The effective hole mass of AlFe2BiO6 (R3) as a function of biaxial strain in the (0001) plane

Target: an effective hole mass of 1.567 mₑ for AlFe2BiO6 (R3), within 0.020 mₑ. Setting: biaxial strain in the (0001) plane. Method: PBE in VASP. Calculations are available only at -2.4, -1.6, -0.8 and 0 %.

At 0 %, the result is 1.493 mₑ. The search began at an end of the available settings. That result falls short of the target. The next candidate is −1.6 %, on the only side left. It yields 1.659 mₑ. A straight line through the last two runs reaches the target at about −0.71 %. The nearest available setting is −0.8 %. It gives 1.563 mₑ. This is within the tolerance of the target, so the search stops.